Calculations with HSE06+BSE, performed in VASP, are used to determine the biaxial strain in the (110) plane at which CaO (rock salt) attains an energy of the first bright exciton of 5.214 eV, to within 0.009 eV. The structures used here are those obtained from a previous relaxation with HSE06. The set of settings at which calculations were possible is limited to -3.6, -2.4, -1.2 and 0 %.

The search begins at -2.4 %, where the value obtained is 5.107 eV. This falls below the target. A second calculation, at 0 %, is needed to determine the direction of change, and it gives 5.215 eV. This value meets the target of 5.214 eV within the tolerance, so no further runs are required.